The target is a density of 4.983 g/cm³ ± 0.040 g/cm³ for InP (zinc blende). The share of P replaced by As is varied, and each setting is evaluated with MACE-MPA-0 in MACE. Calculations are available only at 0, 25, 50, 75 and 100 %.

The first setting tested was 0 %, giving 4.530 g/cm³. The first run was made at the extreme end of the available settings, and its result was too low. Only settings on one side therefore remain, and 25 % was taken next. It gave 4.756 g/cm³. From a straight line through the last two points, the target is expected at approximately 50 %, so the nearest available setting, 50 %, was used next, giving 4.960 g/cm³. The required value of 4.983 g/cm³ is reproduced within the tolerance. No further settings were tried.